Selecting from crystals of space group P3m1 that contain selenium by their formation energies

Among 13 crystals of space group P3m1 that contain selenium, we look for one whose formation energy comes to -0.28 eV/atom, allowing 0.03 eV/atom. The formation energy is obtained with PBE+D3(BJ) in GPAW 26.7.0, candidate by candidate.

Each candidate's mean atomic mass is known beforehand and appears in the table below.

| candidate | mean atomic mass (u) |
|---|---|
| Mo4Te2SeS5 | 73.19 |
| V4Se7S | 65.72 |
| Bi4Sb2Te5Se | 149.70 |
| PtReSeS3 | 92.74 |
| Zr2TeSe2S | 83.34 |
| Sn3SeS5 | 66.16 |
| Bi3As3Te4Se2 | 126.67 |
| W4Se3S5 | 94.38 |
| Sn2TeSe3 | 100.32 |
| Ti2Mo2Se5S3 | 64.89 |
| Al5Ga3Te2Se3S3 | 58.27 |
| GaIn3TeSeS2 | 85.61 |
| VBiSe4 | 95.97 |

Among crystals of space group P3m1 that contain selenium, a higher mean atomic mass has mostly gone together with a higher formation energy in earlier results, and the search makes use of this. We begin with Al5Ga3Te2Se3S3, which gives -0.56 eV/atom. Below the target as it is, this result calls for a crystal with a higher mean atomic mass. The choice falls on Zr2TeSe2S, with 83.34 u, which gives -1.17 eV/atom. With Zr2TeSe2S, the result departs from the target rather than approaching it. This shows that the mean atomic mass is not all that matters, and the search continues. With the last value too low, Bi4Sb2Te5Se is taken next, as its mean atomic mass (149.70 u) is higher. The calculation yields -0.18 eV/atom. This is too high, so a crystal with a lower mean atomic mass comes next: Bi3As3Te4Se2, with 126.67 u. It gives -0.09 eV/atom. Contrary to the rule of thumb, Bi3As3Te4Se2 lies further from the target than the previous candidate. The mean atomic mass alone does not decide the outcome, and the search goes on. Since the value exceeds the target, the search moves to VBiSe4, whose mean atomic mass of 95.97 u is lower. Its result is -0.28 eV/atom. That matches the target of -0.28 eV/atom within the tolerance, so this is the crystal that was looked for.